At which biaxial strain in the (0001) plane does the maximum zone-centre phonon frequency without LO shift of BP (wurtzite) come to 781 cm⁻¹, within 1 cm⁻¹? This is answered by GFN1-xTB calculations carried out in tblite 0.8.0. Results can be obtained at -1, -0.5, 0, +0.5 and +1 % and at no intermediate or additional settings.

At -1 %, a value of 807 cm⁻¹ is obtained. The opening run at the outermost setting gave too high a value. The search was accordingly continued on the only side left, with 0 %, for which 789 cm⁻¹ was obtained.

Linear estimation from the last two runs gives about +0.44 %. The run is made at +0.5 %, the closest available, with the result 780 cm⁻¹. This is within the tolerance, and the search ends.

All runs described above are listed below in the order in which they were made.

```json
[
  {"strain (%)": -1, "max. phonon at Γ, no LO shift (cm⁻¹)": 807},
  {"strain (%)": 0, "max. phonon at Γ, no LO shift (cm⁻¹)": 789},
  {"strain (%)": 0.5, "max. phonon at Γ, no LO shift (cm⁻¹)": 780}
]
```